The question is at which thickness of a film with (001) faces the mean nearest-neighbour distance of Fe2Ni (Cmcm) equals 2.4135 Å, to within 0.0010 Å. It is answered by PBEsol calculations carried out in VASP. Runs are available only at the following settings: 3.4, 5.1, 6.8 and 8.5 Å.

Run 1, at 3.4 Å: 2.3568 Å.

Run 1 was made at an extreme setting, and its result was too low. The search therefore continues on one side only, with 5.1 Å. Result: 2.4137 Å.

The tolerance is met. No further runs are made.